Choosing from crystals that contain hafnium by mean nearest-neighbour distance

The question is which of 12 crystals that contain hafnium has a mean nearest-neighbour distance of 2.6271 Å, within 0.0300 Å. The mean nearest-neighbour distance is calculated with LDA in SIESTA, one candidate at a time. Each candidate's mean atomic mass is known beforehand and listed here.

| candidate | structure | mean atomic mass (u) |
|---|---|---|
| SrHfAl2O6 | P4/mmm | 42 |
| Zr3HfS8 | P-43m | 59 |
| Sr2HfNbO6 | P4/mmm | 54 |
| HfTa2WC4 | R3m | 97 |
| HfTi3H8 | I4/mmm | 28 |
| Zr3HfSi4 | Pm | 71 |
| HfZn2 | cubic Laves | 103 |
| HfNbCo4Mo2Si4 | Pm | 68 |
| ZrHfSi2O8 | I-4m2 | 38 |
| Zr2HfAlN | Cmcm | 80 |
| HfSi | rock salt | 103 |
| ZrHfO4 | Cmmm | 56 |

For crystals that contain hafnium, earlier results show a larger mean nearest-neighbour distance mostly in those with a higher mean atomic mass. The search follows this.

The first candidate is Sr2HfNbO6, with a mean nearest-neighbour distance of 2.1756 Å. Below the target. HfTa2WC4 has a higher mean atomic mass, 97 u, and gives 2.2003 Å. The value is too low, so a higher mean atomic mass is needed. HfZn2, at 103 u, gives 2.6546 Å. So this crystal is the one that was wanted, and no further candidates need to be checked.